**Progress on finding the thickness of a film with (110) faces that gives Al5Fe3 (P4/mmm) the wanted net spin moment per atom**

At what thickness of a film with (110) faces does the net spin moment per atom of Al5Fe3 (P4/mmm) come to 0.695 μB, within 0.020 μB? To answer this, we ran calculations with PBEsol in the unnamed plane-wave code at a sequence of settings. The set of settings we were able to run comprises 4.1, 6.2, 8.3 and 10.4 Å and nothing else.

Our starting point was 8.3 Å, where the calculation gave 0.312 μB.

The result lay too low. To learn which way to move, we ran a second calculation at 4.1 Å, giving 0.686 μB. This lies within the tolerance, so the search ended here after two runs.